Task: find the strain along [001] under uniaxial stress at which the uniaxial stress of ZrTa2 (I4/mmm) reached -3.64 GPa, within 0.30 GPa. Calculations were run with EAM in LAMMPS. Runs were possible only at -3, -1.5, +1.5 and +3 %.

Run 1 was made at +3 % and gave 3.35 GPa.

Result too high. Because more stretching needs more tensile stress, the search moved to -1.5 %, which returned -1.78 GPa.

From a straight line through the last two points, the target lay at about -3.1 %. At -3 %, the nearest available setting, the result was -3.55 GPa.

The result lay within the tolerance, so the search stopped there.